A series of PBEsol calculations in the unnamed code was undertaken to establish the pressure at which the lattice parameter b of GeBi2Te2S2 (Imm2) lies within 0.01 Å of 5.99 Å. The runs are restricted to 0, 2, 4 and 6 GPa, and no other settings are available.

The initial run was made at 0 GPa and produced 6.07 Å. It is established that pressure usually shortens the lattice parameters. Given that the value so far is too high, the next setting to examine is 2 GPa, and its result is 5.99 Å. The tolerance is met, and the search is accordingly closed.